## Crystals of space group P2/m: looking for a chosen density

We look for a crystal with a density of 5.99 g/cm³, give or take 0.10 g/cm³, among 12 crystals of space group P2/m. The density is computed for one candidate after another, with rev-vdW-DF2 in VASP.

We already have the mean atomic mass for all candidates, as listed below.

<table>
<tr><th>candidate</th><th>mean atomic mass (u)</th></tr>
<tr><td>ZrHfTe2Se2</td><td>113.8</td></tr>
<tr><td>NbFeSe2S2</td><td>61.8</td></tr>
<tr><td>MoSnSe2S2</td><td>72.8</td></tr>
<tr><td>ZrCrSe4</td><td>76.5</td></tr>
<tr><td>ZrMoSe4</td><td>83.8</td></tr>
<tr><td>ZrPtSe4</td><td>100.4</td></tr>
<tr><td>ZrHfTe2S2</td><td>98.2</td></tr>
<tr><td>VMoSn2Se8</td><td>84.7</td></tr>
<tr><td>ZrWSe4</td><td>98.5</td></tr>
<tr><td>MgZnBr4</td><td>68.2</td></tr>
<tr><td>PtWTe2Se2</td><td>132.0</td></tr>
<tr><td>TaWSe4</td><td>113.4</td></tr>
</table>

In earlier results for crystals of space group P2/m, the ones whose mean atomic mass is higher mostly have a density that is higher, so the mean atomic mass is a useful guide here.

1. First up is ZrHfTe2S2, with a density of 6.19 g/cm³.
2. Being too high, this points towards a lower mean atomic mass. The candidate VMoSn2Se8, with a mean atomic mass of 84.7 u, gives 6.05 g/cm³.

So this is the one, and no further candidates need checking.